A crystal with a chosen effective hole mass among crystals that contain nitrogen

Target: an effective hole mass of 0.688 mₑ, within 0.010 mₑ. The candidates are 9 crystals that contain nitrogen. Their effective hole mass is calculated one by one with rSCAN in VASP. Before these calculations, the structures had been relaxed with LDA. The table below shows the minimum direct gap for each candidate. These values come from earlier calculations.

```
candidate   structure  minimum direct gap (eV)
Sc4InN5          R-3m                    1.776
Mg2SiGeN4          Pc                    4.395
Y2Al3GaN6        P3m1                    1.664
Sc2Al3GaN6       P3m1                    2.341
YScN2          P4/mmm                    0.337
Li5GaTeN2      P4/mmm                    0.837
B2PN              R3m                    1.625
Li5InTeN2      P4/mmm                    1.336
Li5AlTeN2      P4/mmm                    0.815
```

The candidates are crystals that contain nitrogen. For such crystals that contain nitrogen, earlier results link a larger minimum direct gap with a larger effective hole mass in most cases. The choice relies on this link.

1. The first candidate is Li5AlTeN2. Its effective hole mass comes out at 0.598 mₑ.
2. The result is too low. Next comes Li5InTeN2, with a larger minimum direct gap of 1.336 eV. Its value is 0.687 mₑ.

Result for Li5InTeN2: 0.687 mₑ. It meets the target. The search needed two runs.